### CdSe (zinc blende): solving for the pressure that yields a given mean nearest-neighbour distance

This search looks for the pressure that brings the mean nearest-neighbour distance of CdSe (zinc blende) to 2.5749 Å within 0.0030 Å, using Quantum ESPRESSO with PBEsol. The set of settings that can be run is fixed to 0, 1, 2, 3 and 4 GPa.

The first run, at 1 GPa, gives 2.6176 Å. The current result is too high. It is known that pressure usually brings the atoms closer together, so the search continues with 3 GPa. This gives 2.5892 Å. Going by a straight line through the two latest results, the target should be at roughly 4.0 GPa. So we take 4 GPa, the nearest available, and obtain 2.5765 Å. That is close enough to 2.5749 Å, and the search ends after three runs.